The task: find, among 9 crystals that contain strontium, one with a band gap of 2.65 eV, to within 0.09 eV. Each candidate is calculated separately with PBEsol+U in SIESTA.

Each candidate's mean nearest-neighbour distance has been calculated before. The values are listed below.

| candidate | structure | mean nearest-neighbour distance (Å) |
|---|---|---|
| BaSrCu4O4 | I-4m2 | 1.981 |
| Ba2SrHf3O9 | Cmmm | 2.233 |
| SrTiO3 | I4/mcm | 2.101 |
| SrHfO3 | I4/mcm | 2.174 |
| Sr2LuFeO6 | Fm-3m | 2.072 |
| Sr2ZrHfO6 | P4/mcc | 2.176 |
| Sr2HfTiO6 | I4/m | 2.110 |
| SrTiAl2O6 | I-42m | 1.965 |
| SrZrO3 | I4/mcm | 2.189 |

Earlier results for crystals that contain strontium show that a larger mean nearest-neighbour distance mostly goes with a larger band gap. This guides the choice.

For Sr2ZrHfO6, the first candidate, the band gap is 3.77 eV. The result is above the target. Next: a crystal with a smaller mean nearest-neighbour distance, namely Sr2LuFeO6 (2.072 Å). Result: 0.62 eV. A straight line through the last two results puts the target at a mean nearest-neighbour distance of about 2.139 Å. Of the remaining candidates, Sr2HfTiO6 comes nearest (2.110 Å). It gives 3.01 eV. A straight line through the last two results reaches the target at a mean nearest-neighbour distance near 2.104 Å. The closest candidate still left is SrTiO3 (2.101 Å), which gives 2.34 eV. Result: no match. By the search rule and the data so far, the mean nearest-neighbour distance should lie between 2.101 Å and 2.110 Å. The remaining candidates all fall outside this range. Closest result: SrTiO3, with 2.34 eV.